# Finding the strain along [100] under uniaxial stress that gives Ba2LaNbO6 (C2/m) the wanted minimum optical phonon frequency

For Ba2LaNbO6 (C2/m), the minimum optical phonon frequency should come to 64.65 cm⁻¹, within 0.10 cm⁻¹, and the task is to find the strain along [100] under uniaxial stress that does this. Calculations are made with r2SCAN in the unnamed plane-wave code. Runs are possible only at the following settings: -2, -1, 0 and +1 %.

The run at 0 % comes out at 64.26 cm⁻¹.

This is below the target. To see how the value responds, I run at -1 % as well and get 64.60 cm⁻¹. This lies within the tolerance of the target, so the search ends here.